The task is to find the pressure at which Al3As2P (P3m1) has a band gap of 1.30 eV, within 0.01 eV. Calculations with PBE+D3(BJ) in Quantum ESPRESSO provide the answer. Before these calculations, another method, PBEsol, relaxed the structures. You can run the calculation only at 0, 1, 2, 3 and 4 GPa.

Run one uses 0 GPa and returns 1.37 eV. The first value is too high, and the setting behind it already lies at the edge of the range. The remaining candidates all lie on one side, and 2 GPa comes next. It yields 1.32 eV.

A straight line through the two latest points meets the target at roughly 2.8 GPa. At 3 GPa, the nearest setting, the result is 1.30 eV. With this result the search is complete.